The density of Si2CO6 (C2) is to be brought to 3.27 g/cm³, within 0.01 g/cm³, by choosing the pressure. LDA calculations in VASP are used. Runs can be made at 0, 2, 4, 6 and 8 GPa only.

The first run, at 0 GPa, gives 3.01 g/cm³. The result so far was too low. Since pressure raises the density, the next run used 4 GPa. It gave 3.15 g/cm³. The last two runs define a straight line. It meets the target at about 7.4 GPa. The next run is at 8 GPa, the nearest setting. The result is 3.27 g/cm³. The value is within the tolerance of the target, so the search stopped.